The strain along [11-20] under uniaxial stress at which the band gap of GaIn3Se4 (P3m1) reaches 0.497 eV, within 0.010 eV, was determined by calculations with PBE+D3(BJ) in GPAW. The answer has to be looked for among -2, -1, 0, +1 and +2 %, since runs are possible at these settings only.

The search was started at +1 %, where 0.296 eV was obtained. Too low a value was obtained, and one run does not show which way to go. A second run at 0 % gave 0.362 eV. From a straight line through the last two runs, the target is expected at about −2.0 %. The closest available setting is −2 %, and it gave 0.491 eV. This agrees with the target of 0.497 eV within the tolerance. In total, three runs were made.